### Biaxial strain in the (001) plane required for a target mean nearest-neighbour distance in Co3RuSi2Ge2 (Cm)

The aim is to find the biaxial strain in the (001) plane at which Co3RuSi2Ge2 (Cm) has a mean nearest-neighbour distance of 2.346 Å, to within 0.002 Å. Calculations were performed with MACE-MPA-0 using MACE 0.3.16. Calculations are available only at the following settings: -3, -2, -1 and 0 %.

The run at 0 %, the first of the series, gives 2.373 Å. As stretching a crystal usually moves its atoms apart, and the value obtained so far was too high, the search continued with −2 %. The result was 2.346 Å. With this result the target of 2.346 Å is met within the tolerance, and the search ends.